The aim is to identify, among 12 crystals that contain copper, a crystal whose minimum direct gap is 1.7 eV within 0.1 eV. Candidates are calculated sequentially with WC, using GPAW 26.7.0. Structural relaxation preceded the calculations and was carried out with PBEsol. The candidates and their known mean atomic mass are listed below.

| candidate | structure | mean atomic mass (u) |
|---|---|---|
| CuAuO | Cmme | 92.17 |
| La4AlCuO8 | C2/m | 55.30 |
| AlGaCu2O4 | P-3m1 | 35.97 |
| AlCuO2 | R-3m | 30.63 |
| Ti2GaCuS6 | R3 | 42.14 |
| AlCuO2 | P6_3/mmc | 30.63 |
| Cd3Cu2P10 | R3m | 51.60 |
| Cu3AgO2 | Cmce | 55.08 |
| Cu2AgI3 | I-4m2 | 102.61 |
| GaCuO2 | P6_3/mmc | 41.32 |
| InCuO2 | P6_3/mmc | 52.59 |
| ScAlCu2O4 | C2/m | 32.88 |

The selection relies on a trend seen in earlier results for crystals that contain copper: a higher mean atomic mass mostly accompanies a smaller minimum direct gap.

The search begins with La4AlCuO8, which gives 0.2 eV. This is below the target, so a crystal with a lower mean atomic mass is taken next: AlCuO2 (R-3m), with a mean atomic mass of 30.63 u. It gives 2.6 eV. From the last two results, a linear estimate locates the target at a mean atomic mass of about 39.88 u. GaCuO2, at 41.32 u, is the closest candidate left and gives 1.7 eV. This lies within the tolerance, which identifies this crystal as the one sought.